The task is to find, among 12 crystals of four elements, a crystal with a formation energy of -0.549 eV/atom, within 0.070 eV/atom. We calculate the formation energy for one candidate after another, with PBE in VASP 6.6.1. For reference, we list the volume per atom of each candidate. These values come from earlier calculations.

| candidate | structure | volume per atom (Å³) |
|---|---|---|
| Sm4Al3Co4Sn | P6_3mc | 19.7 |
| TiTaSiGe | Cm | 16.0 |
| ZrHfCuP | P2_1/m | 16.9 |
| LaY3Mn4Si4 | P4mm | 19.1 |
| Rb7VAs3P | Pmn2_1 | 36.5 |
| TiNbV2O8 | Cmmm | 10.8 |
| Ba2InReO6 | Fm-3m | 14.4 |
| Hf2Ti2C3N | R3m | 11.2 |
| ZrTa2Si4Ge2 | C2 | 15.8 |
| Zr2HfTiN4 | Imm2 | 11.4 |
| Cs2InAgBr6 | Fm-3m | 35.2 |
| ZnAg2SnO4 | C2/m | 14.1 |

Among crystals of four elements, a larger volume per atom has mostly gone together with a higher formation energy in earlier results. This helps us decide which candidate to try next. We start the search with Sm4Al3Co4Sn and obtain -0.317 eV/atom. This is too high, so we turn to a crystal with a smaller volume per atom: ZrHfCuP, whose volume per atom is 16.9 Å³. It gives -0.819 eV/atom. From a linear estimate based on the last two runs, the target should lie at a volume per atom near 18.4 Å³. The closest candidate left is LaY3Mn4Si4, with 19.1 Å³. Its result is -0.556 eV/atom. The result lies within the tolerance, which makes this the crystal sought. No further candidates need to be checked.